**Finding a target Debye temperature in crystals of space group P3m1 that contain sulfur**

Goal: among 12 crystals of space group P3m1 that contain sulfur, find one whose Debye temperature is 266.4 K within 5.0 K. Calculations use PET-OMat-S in UPET 0.3.1, one crystal at a time. Earlier calculations give the mean nearest-neighbour distance of each candidate. They are listed below.

| candidate | mean nearest-neighbour distance (Å) |
|---|---|
| Cd4TeSeS2 | 2.626 |
| Mg3TeSeS | 2.569 |
| Zn2Cd2SeS3 | 2.441 |
| Cd2HgSeS2 | 2.596 |
| Mg4Te2SeS | 2.618 |
| Mg3Zn3SeS5 | 2.396 |
| Mg3HgS4 | 2.485 |
| GaCuSeS | 2.333 |
| Sc2CS | 2.214 |
| MgCd2Se2S | 2.766 |
| Zn4Hg2SeS5 | 2.415 |
| Hg6Se5S | 2.685 |

Among crystals of space group P3m1 that contain sulfur, mean nearest-neighbour distance and Debye temperature mostly move in opposite directions: a larger mean nearest-neighbour distance tends to mean a lower Debye temperature. This guides our choice.

The search begins with Sc2CS. The result is 360.1 K. Since the result is too high, the next candidate has a larger mean nearest-neighbour distance: Mg3HgS4, at 2.485 Å, giving 266.3 K. That matches 266.4 K. The search ends after two runs.